# Search among single layers for a target ionisation energy

Calculations with HSE06 in VASP are made for one candidate at a time, to find which of 11 single layers has an ionisation energy of 4.665 eV within 0.100 eV. Prior to these calculations, the structures had been relaxed with rev-vdW-DF2. For each candidate, the band gap from earlier calculations is shown in the table.

| candidate | band gap (eV) |
|---|---|
| Sc2Ge2S5 | 1.484 |
| TiGeO3 | 2.879 |
| BSb | 0.595 |
| In2SbCl | 1.449 |
| BP | 1.381 |
| B3P2N | 1.528 |
| CoIrCl6 | 2.589 |
| SnO | 3.393 |
| BAs | 1.194 |
| CrCl3 | 4.026 |
| BN | 5.638 |

Earlier results for single layers indicate that a larger band gap mostly comes with a higher ionisation energy, and the candidates are chosen with this in mind.

An ionisation energy of 7.430 eV is obtained for the first candidate, CoIrCl6. Too high a value is obtained, so the search moves to a smaller band gap. For BAs, with 1.194 eV, the result is 5.213 eV. A band gap of about 0.849 eV is estimated for the target by a straight line through the last two points. BSb, with 0.595 eV, comes nearest and yields 4.738 eV. The target is met by this crystal, so no further candidates are examined.